### Finding the pressure that gives TiNiSi2Ge2 (C2) the wanted lattice parameter b

To find the pressure for which the lattice parameter b of TiNiSi2Ge2 (C2) equals 7.707 Å within 0.020 Å, we run a series of PBEsol calculations in VASP 6.6.1. We can run calculations at 0, 5, 10 and 20 GPa, and at no other settings.

At 0 GPa, the starting point, the result is 8.049 Å. So far the value is too high. Since pressure usually shortens the lattice parameters, the next run moves to the side that this points to, with 10 GPa, and gives 7.844 Å. A linear estimate through the two most recent results points to about 16.7 GPa. At 20 GPa, the nearest setting available, we get 7.700 Å. With the result inside the tolerance around the target of 7.707 Å, the search is complete.